The task is to find the strain along [110] under uniaxial stress at which BaSr2Ti3O9 (P4/mmm) has a volume per atom of 12.16 Å³, within 0.01 Å³. I use PBEsol calculations in VASP 6.6.1 for it. The available runs cover -1.5, 0, +1.5 and +3 %, with nothing in between.

The first run, at +3 %, gives 12.26 Å³.

So far the value comes out too high. I choose +1.5 % next because stretching a crystal usually gives it more volume, and it gives 12.16 Å³.

This lies within the tolerance, so I stop the search.